The task is to find which of 11 crystals of four elements has a minimum direct gap of 0.456 eV, to within 0.090 eV. The minimum direct gap is calculated for one candidate at a time with PBE in SIESTA.

The table below lists the formation energy of every candidate, as obtained in earlier calculations.

| candidate | formation energy (eV/atom) |
|---|---|
| NaLaHf2Se6 (Amm2) | -1.333 |
| BaTi2PbO6 (P4/mmm) | -2.815 |
| Al3Ga4As4P3 (R3m) | -0.456 |
| Y2ScAlN4 (I4/mmm) | -1.579 |
| Al6Sb3As2P (P31m) | -0.302 |
| ZrAl2PbO6 (I-42m) | -2.594 |
| AlIn3As2P2 (Pm) | -0.314 |
| SrLi4S2Br2 (P4/mmm) | -1.638 |
| Sc3AlGaN5 (R3m) | -1.554 |
| BaSn2PbO6 (Amm2) | -1.708 |
| HfAl2GeO6 (P4/mmm) | -2.379 |

The selection draws on earlier results for crystals of four elements, in which a higher formation energy has mostly been accompanied by a smaller minimum direct gap.

1. Starting with SrLi4S2Br2, the minimum direct gap comes out at 2.697 eV.
2. Since the value is too high, the search moves to a higher formation energy and takes Al6Sb3As2P (-0.302 eV/atom), which yields 0.312 eV.
3. The straight line through the two latest results meets the target at a formation energy of about -0.383 eV/atom. Among the remaining crystals AlIn3As2P2, with -0.314 eV/atom, is closest, and its result is 0.406 eV.

This is the crystal sought, and the search ends after three runs.